# Finding the pressure at which TlBiS2 (R-3m) reaches a target mean nearest-neighbour distance

The task is to find the pressure at which TlBiS2 (R-3m) has a mean nearest-neighbour distance of 2.8733 Å, to within 0.0040 Å. Calculations with PBEsol, performed in VASP, provide the answer. Runs are available at 0, 2, 4 and 6 GPa and at no other settings.

Starting at 0 GPa, the value comes out as 2.9043 Å.

It is known that pressure usually brings the atoms closer together. With the present value too high, the search therefore continues with 2 GPa, and the result is 2.8740 Å. With this value the target of 2.8733 Å is met within the tolerance, and the search is finished.